At what pressure does the volume per atom of ScAlN2 (P3m1) come to 11.099 Å³, give or take 0.080 Å³? This search answers the question with r2SCAN calculations run in the unnamed code. Runs are available at 0, 5, 10, 15 and 20 GPa and at no other settings.

The search opens with a run at 0 GPa, which gives 12.347 Å³. The value obtained so far is too high. Since pressure lowers the volume per atom, the next run uses 10 GPa, which gives 11.148 Å³. This is within the tolerance, so the search is complete.